The biaxial strain in the (0001) plane is sought at which MoSn2 (P6_222) has an in-plane stress of -2.8 GPa (tolerance 0.4 GPa). Runs are done with PBE in VASP. Only -1.6, -0.8, +0.8 and +1.6 % are available as settings for the runs.

Run 1 at +1.6 %: 3.3 GPa.

The result so far is too high, and more stretching needs more tensile stress. On that basis the search continues with -0.8 %, which returns -1.9 GPa.

Not far enough yet. At -1.6 %, further along, the value is -4.0 GPa.

The target of -2.8 GPa lies between the results for -1.6 % and -0.8 %, which are neighbouring settings, but neither result falls within tolerance. The closest is -0.8 %, at -1.9 GPa. Linear interpolation between the two reaches the target at about -1.14 %. The search ends without a matching setting.